Matching of a target formation energy within a set of crystals that contain indium

Calculations with LDA in CP2K are used to find, among 15 crystals that contain indium, a crystal whose formation energy equals -2.28 eV/atom to within 0.10 eV/atom. Only one candidate is calculated at a time. The candidates are listed below together with their mean nearest-neighbour distance, taken from earlier calculations.

| candidate | structure | mean nearest-neighbour distance (Å) |
|---|---|---|
| AlInSn4N2 | P-6m2 | 2.557 |
| Al2InBP4 | R3m | 2.225 |
| ZnAlInO4 | R3m | 1.930 |
| InCuO2 | P4mm | 2.053 |
| GaInS2 | Pmn2_1 | 2.370 |
| InSb2 | P6/mmm | 3.084 |
| AlGa4InAs6 | Cm | 2.444 |
| ScTiInSiO7 | P1 | 1.768 |
| Sc6GaInN8 | C2/m | 2.166 |
| Ga2In4Sb3As3 | P3m1 | 2.613 |
| InAlSb2 | P3m1 | 2.683 |
| GaInS2 | P-6m2 | 2.413 |
| Al2In2BAs5 | Cm | 2.326 |
| InSbTe2Se | C2/m | 2.905 |
| GaIn5As3P3 | Cm | 2.495 |

In earlier results for crystals that contain indium, the mean nearest-neighbour distance and the formation energy mostly increase together. This relation, limited to crystals that contain indium, served as a guide in the search.

A first calculation is performed for InAlSb2 and yields a formation energy of -0.13 eV/atom. This result is too high, so a crystal with a smaller mean nearest-neighbour distance is taken next: ZnAlInO4, with a mean nearest-neighbour distance of 1.930 Å. It gives -2.30 eV/atom. This crystal is thus the one sought, and no further candidates were calculated. In total, two runs were made.